Tuning the density of Ni2Si (P6_3/mmc) by pressure

For Ni2Si (P6_3/mmc), the question is which pressure gives a density of 7.695 g/cm³ within 0.020 g/cm³. Each run is a PET-OMat-S calculation in UPET 0.3.1. The answer is limited to the computed settings, which are 0, 5, 10 and 15 GPa.

Starting at 0 GPa, the run gives 7.356 g/cm³. The value so far is too low. Since pressure raises the density, the next run uses 5 GPa, which gives 7.532 g/cm³. A linear estimate through the last two points gives about 9.6 GPa, so the next run is at 10 GPa. It yields 7.696 g/cm³. The result meets the target of 7.695 g/cm³ within the tolerance. The search is complete.

The table that follows lists each run described above, in order.

\begin{tabular}{lr}
\hline
pressure (GPa) & density (g/cm³) \\
\hline
0 & 7.356 \\
5 & 7.532 \\
10 & 7.696 \\
\hline
\end{tabular}